Finding the share of Sn replaced by In that gives Ti2Sn (P6_3/mmc) a wanted lattice parameter c

At which share of Sn replaced by In does the lattice parameter c of Ti2Sn (P6_3/mmc) reach 5.6560 Å, within 0.0006 Å? We answer this with CHGNet 0.3.0 calculations in the chgnet package. The choice is limited to 0, 8.33, 16.67 and 25 %, the only settings at which runs can be made.

The first run, at 25 %, gives 5.6548 Å. The first result, taken at an end of the range, was too low. That leaves settings on one side only, so we go on with 8.33 %, which yields 5.6659 Å. The runs at 8.33 % and 25 % lie on either side of the target, so we go to 16.67 % between them and get 5.6576 Å. No setting hits the target. The neighbours 16.67 % and 25 % give results on either side of 5.6560 Å, but neither is within the tolerance. The closer one is 25 %, with 5.6548 Å. A straight line between the two reaches 5.6560 Å at about 21.4 %.